The task is to find which of 12 crystals of three elements has a maximum zone-centre phonon frequency without LO shift of 280.50 cm⁻¹, within 20.00 cm⁻¹. The maximum zone-centre phonon frequency without LO shift is calculated one candidate at a time with PBEsol in the unnamed code. Here is the volume per atom of each candidate, taken from earlier calculations:

```
candidate          volume per atom (Å³)
ThCu2Ge2 (I4/mmm)                17.126
TaMoC2 (P-6m2)                   10.702
FePI (Pmn2_1)                    17.360
ThPt2Ge2 (I4/mmm)                18.789
AlFe6Ge2 (P-62m)                 11.807
Sc4GaN5 (Immm)                   10.839
V6GeSn (Pm-3)                    13.865
Pb6As3P (R-3m)                   32.189
Al3Cu2Ru (P4/mmm)                13.022
AgIr2W (P4/mmm)                  15.099
AlNi2Cu (P4/mmm)                 11.144
Al4GaCo5 (P4/mmm)                11.284
```

The choice is guided by earlier results for crystals of three elements: in those, a larger volume per atom mostly came with a lower maximum zone-centre phonon frequency without LO shift.

1. For the first run I took ThCu2Ge2, and the result is 251.59 cm⁻¹.
2. This is less than the target, which points toward a smaller volume per atom. AgIr2W, with 15.099 Å³, gives 190.19 cm⁻¹.
3. The rule of thumb did not hold for AgIr2W, whose value moved away from the target. The volume per atom is only part of the picture, and the search goes on. Since the value falls short, the next candidate is AlFe6Ge2, whose volume per atom of 11.807 Å³ is smaller. The result is 392.63 cm⁻¹.
4. The last two results, joined by a straight line, reach the target at a volume per atom near 13.630 Å³. V6GeSn is the nearest remaining candidate, at 13.865 Å³, and comes out at 278.44 cm⁻¹.

This is close enough to the target of 280.50 cm⁻¹, so the search ends here, after four runs.